The question is at which pressure the volume per atom of CsPbBr2Cl (P4/mmm) reaches 38.19 Å³, within 0.10 Å³. It is answered by calculations with WC in SIESTA. At settings other than 0, 0.5, 1, 1.5 and 2 GPa, no runs could be done.

A first run is made at 0 GPa. It gives 39.31 Å³. It is known that pressure lowers the volume per atom. With the current value too high, the search therefore moves to 0.5 GPa, where the result is 38.52 Å³. The change was in the right direction but insufficient, so the setting is moved further to 1 GPa. This gives 37.81 Å³. The settings 0.5 GPa and 1 GPa are adjacent, and the target of 38.19 Å³ lies between their results, but neither result falls within the tolerance. The closer of the two is 0.5 GPa, with 38.52 Å³. Linear interpolation between them reaches the target at about 0.73 GPa.